Screening crystals of four elements for a target Debye temperature

The target is a Debye temperature of 157.6 K ± 20.0 K. Among 11 crystals of four elements, candidates are calculated one by one using PBEsol (VASP 6.6.1).

Prior values of mean atomic mass for every candidate are given in the table below.

| candidate | mean atomic mass (u) |
|---|---|
| InAgHg2Te4 (I-42m) | 142 |
| MgCdSeS (P3m1) | 62 |
| CaMg2SbN (P4/mmm) | 45 |
| YSc2Al3N6 (C2/m) | 29 |
| ZnBeCdTe3 (P3m1) | 95 |
| In2CuSbS2 (I-4m2) | 80 |
| AlGa2InP4 (P-42m) | 51 |
| Ga2In3Sb2As3 (R3m) | 95 |
| InB2Sb2As (Imm2) | 76 |
| CdCu2SiSe4 (I-42m) | 73 |
| CsKNb2O6 (P4/mmm) | 45 |

The selection is guided by earlier results for crystals of four elements: in these, the Debye temperature mostly falls as the mean atomic mass rises.

The first calculation, for ZnBeCdTe3, yields 216.2 K. This is above the target, so the next candidate has a higher mean atomic mass: InAgHg2Te4, with a mean atomic mass of 142 u. It gives 148.1 K. This is the crystal that was sought, and the search ends.